Runs at different values of the pressure were performed with r2SCAN in the unnamed plane-wave code in order to bring the volume per atom of ThB12 (Fm-3m) to 8.346 Å³, within 0.020 Å³. The settings accessible to the calculations are restricted to 0, 2.5, 5 and 10 GPa.

The search is started at 10 GPa, which yields 8.108 Å³. It is known that pressure lowers the volume per atom. With the value so far too low, 2.5 GPa was therefore calculated next, giving 8.349 Å³. The target value, 8.346 Å³, is thus reached within the tolerance, and the search was stopped.